The task is to find, among 12 films that contain ruthenium, one whose surface energy is 2.198 J/m², within 0.070 J/m². I calculate candidates one by one with PBEsol in GPAW 26.7.0. The table below lists the mean nearest-neighbour distance of each candidate from earlier calculations.

```
candidate      crystal structure    film  mean nearest-neighbour distance (Å)
NbAlRu2(110)             Heusler   8.7 Å                                 2.58
AlCoRu(001)                 Cmcm  10.6 Å                                 2.42
TiNbRu2(110)             Heusler   8.7 Å                                 2.60
Al2Ru(001)                  Fddd   8.8 Å                                 2.56
Al3Ru2(110)               I4/mmm   6.5 Å                                 2.53
Co2Ru(001)                  C2/m  11.4 Å                                 2.44
Ru2SiGe(100)                P2_1   9.5 Å                                 2.43
RhRu2(001)                  Cmcm  10.7 Å                                 2.59
TaAlRu2(110)              P4/mmm   8.7 Å                                 2.59
IrRu(110)                 P4/mmm  11.4 Å                                 2.61
Al6CuRu2(100)               C2/m   4.2 Å                                 2.57
RuGe(001)                  P2_13   4.8 Å                                 2.39
```

The choice follows a trend from earlier results for films that contain ruthenium: a larger mean nearest-neighbour distance mostly comes with a higher surface energy.

My first calculation is for TiNbRu2(110) and gives 2.372 J/m².

That is too high, so I take a crystal with a smaller mean nearest-neighbour distance next: NbAlRu2(110), whose mean nearest-neighbour distance is 2.58 Å. It gives 2.797 J/m².

The value for NbAlRu2(110) moves away from the target, which shows that the mean nearest-neighbour distance is not the whole story. Since the result lies above the target, I pick Al3Ru2(110), whose mean nearest-neighbour distance is smaller at 2.53 Å. It gives 2.228 J/m².

This lies within the tolerance, so the search ends with this crystal after three runs.